### Setting the volume per atom of ZrHfMo2C4 (C2/m) through the choice of biaxial strain in the (001) plane

Calculations with PBEsol in VASP determine at which biaxial strain in the (001) plane the volume per atom of ZrHfMo2C4 (C2/m) reaches 11.05 Å³ within 0.02 Å³. The accessible settings are limited to -2.4, -1.6, -0.8 and 0 %.

A first run at 0 % gives 11.16 Å³. −1.6 % is chosen next because the value is too high and stretching a crystal usually gives it more volume. It gives 10.94 Å³.

A linear estimate from the last two runs puts the target at about −0.80 %. The nearest setting available is −0.8 %, which gives 11.05 Å³. The result matches the target of 11.05 Å³ within tolerance, and no further runs are needed.